Here the target is a volume per atom of 16.272 Å³ for TaNb2VO10 (Pm), within 0.040 Å³, and the quantity we vary is the biaxial strain in the (001) plane. Calculations are done with PET-OMAD-S in UPET. Keep in mind that calculations are available only at -1.5, -0.75, 0, +0.75 and +1.5 %, so the answer has to be one of these settings.

At 0 %, the first calculation yields 16.816 Å³.

So far the result is too high. Recall that stretching a crystal usually gives it more volume. Following that, we try −0.75 % next and obtain 16.498 Å³.

A straight line through the last two runs reaches the target at about −1.28 %. The nearest available setting is −1.5 %, which gives 16.299 Å³.

At −1.5 % we obtain 16.299 Å³, which is close enough to 16.272 Å³. The search took three runs.